For Sn2SeS3 (R-3m) I look for the biaxial strain in the (0001) plane at which the in-plane stress comes to 2.078 GPa, within 0.200 GPa, using r2SCAN calculations in the unnamed plane-wave code. My calculations are limited to the following settings: -2.4, -1.2, +1.2 and +2.4 %.

Starting at −1.2 %, I find −1.234 GPa. So far the result is too low, and I know that more stretching needs more tensile stress. That points me to +2.4 %. It gives 2.089 GPa. This is close enough to the target of 2.078 GPa, and the search ends after two runs.